**ScN (zinc blende): dependence of the reflectance at 589 nm on share of Sc replaced by Ga**

The aim is to find the share of Sc replaced by Ga at which the reflectance at 589 nm of ScN (zinc blende) equals 18.8 % to within 0.3 %. Calculations were performed with PBEsol in VASP 6.6.1. Within this data set, the setting takes the values 0, 25, 62.5, 75 and 100 % only.

Starting at 0 %, the calculation gives 25.5 %. A value that is too high at the very end of the range leaves only the settings on one side to be tried, and the search accordingly moved to 62.5 %, where the result was 22.5 %. The value approached the target but did not reach it. The next run, at 75 %, yields 21.7 %. Moving on in the same direction to 100 % gives 19.0 %. This value lies within the tolerance of the target, and the search stops here.